## The volume per atom of FeSe2 (Pnnm) as a function of pressure

At which pressure does the volume per atom of FeSe2 (Pnnm) reach 16.48 Å³, within 0.05 Å³? We answer this with PET-OMat-S calculations in UPET. The choice of settings is limited to 0, 2, 4 and 6 GPa.

A first run at 0 GPa returns 16.59 Å³. So far the result is too high. We know that pressure lowers the volume per atom. This points to 4 GPa as the next setting, which gives 16.09 Å³. The target is bracketed by 0 GPa and 4 GPa. A run at 2 GPa gives 16.33 Å³. The settings 0 GPa and 2 GPa are neighbours, and the target of 16.48 Å³ lies between their results. Neither result is within the tolerance. The closest is 0 GPa, with 16.59 Å³. A straight line between the two results reaches the target at about 0.8 GPa.